**Density of LiInIr4O8 (F-43m) as a function of biaxial strain in the (001) plane**

At which biaxial strain in the (001) plane does the density of LiInIr4O8 (F-43m) reach 9.52 g/cm³, within 0.02 g/cm³? PBE calculations in VASP answer this. Calculations are available only at -2, -1, 0, +1 and +2 %.

At 0 %, the starting point, the result is 9.58 g/cm³. The current result is too high, and stretching a crystal usually lowers its density. The search therefore moves to +2 %. This gives 9.44 g/cm³. The last two results, joined by a straight line, point to about +0.9 %. At +1 %, the nearest setting, the result is 9.51 g/cm³. This is within the tolerance of the target, and the search ends after three runs.